This search looks for the biaxial strain in the (001) plane at which the mean nearest-neighbour distance of WMoSi4 (C2/m) comes to 2.6162 Å, within 0.0010 Å, using PBE in CP2K 2026.2. For this question, the workflow performs runs at 0, +0.75, +1.5 and +2.25 % and at no intermediate setting.

Starting at 0 %, the calculation gives 2.6074 Å.

The value so far is too low. Since stretching a crystal usually moves its atoms apart, the search moves to +1.5 %, which gives 2.6261 Å.

A straight line through the last two runs reaches the target at about +0.71 %. The nearest available setting is +0.75 %, which gives 2.6169 Å.

The run at +0.75 % gives 2.6169 Å, which meets the target of 2.6162 Å. The search takes three runs.